**Reaching a chosen in-plane stress in GeC (rock salt) by adjusting the biaxial strain in the (001) plane**

This work finds, by r2SCAN calculations with GPAW, the biaxial strain in the (001) plane for which the in-plane stress of GeC (rock salt) equals 6.696 GPa to within 0.900 GPa. The accessible settings are limited to -3, -1.5, +1.5 and +3 %.

A first calculation at -1.5 % returns -5.053 GPa. Physical reasoning sets the next step: more stretching needs more tensile stress. As the value is too low, the search continues at +3 % and obtains 8.893 GPa. The results at -1.5 % and +3 % bracket the target. At +1.5 %, between them, the value is 4.462 GPa. No setting meets the tolerance. The target of 6.696 GPa lies between the results for the neighbouring settings +1.5 % and +3 %, yet neither is close enough. The closest is +3 %, with 8.893 GPa. A straight line between the two results reaches the target at about +2.3 %.